## Which strain along [001] under uniaxial stress gives Ga6Sb3As2P (Pm) the uniaxial stress we want

What strain along [001] under uniaxial stress puts the uniaxial stress of Ga6Sb3As2P (Pm) at 0.726 GPa? Within 0.100 GPa is good enough. We try settings one by one with PBE in VASP. Runs are possible at -1.5, -0.75, +0.75 and +1.5 %. That's the full list.

Let's begin at −0.75 %. We get −0.710 GPa. The last value was too low. We know more stretching needs more tensile stress. That tells us the side to search. +1.5 % is next, and it gives 1.306 GPa. Put a straight line through those two points. The target sits at roughly +0.85 %. We run +0.75 %, the nearest setting, and get 0.660 GPa. Close enough to 0.726 GPa. We can stop.

Here is the full list of runs, in the order they were done.

```
strain (%)  uniaxial stress (GPa)
−0.75                      −0.710
1.5                         1.306
0.75                        0.660
```